### Choice of the biaxial strain in the (0001) plane for a given volume per atom of Ti (hcp)

Calculations with GFN1-xTB in tblite 0.8.0 are used to find at which biaxial strain in the (0001) plane the volume per atom of Ti (hcp) comes to 18.04 Å³, within 0.02 Å³. Only the settings -1, -0.5, 0, +0.5 and +1 % can be used.

First run: 0 %, giving 18.23 Å³. The current result is too high. It is known that stretching a crystal usually gives it more volume. This points to -0.5 %, which gives 18.12 Å³. Drawing a straight line through the last two results gives about -0.86 %. At -1 %, the nearest setting, the result is 18.03 Å³. That is close enough to 18.04 Å³. No further runs are needed.

The table below lists all runs in the order they were made.

| strain (%) | volume per atom (Å³) |
|---|---|
| 0 | 18.23 |
| -0.5 | 18.12 |
| -1 | 18.03 |